Finding the biaxial strain in its plane that gives MoTeSe (single layer) the wanted mean nearest-neighbour distance

For MoTeSe (single layer), the mean nearest-neighbour distance is to be brought to 2.618 Å, within 0.001 Å, by varying the biaxial strain in its plane. Calculations with r2SCAN in GPAW supply the values. Results can be obtained at 0, +1.2, +2.4 and +3.6 %, but not at intermediate settings.

The search begins at 0 %, which gives 2.593 Å. The current result is too low, and stretching a crystal usually moves its atoms apart. This points to +2.4 % as the next setting. The run there gives 2.610 Å. A straight line through the last two runs reaches the target at about +3.5 %. The nearest available setting is +3.6 %, which gives 2.619 Å. The search ends here, after three runs. The result is within the tolerance.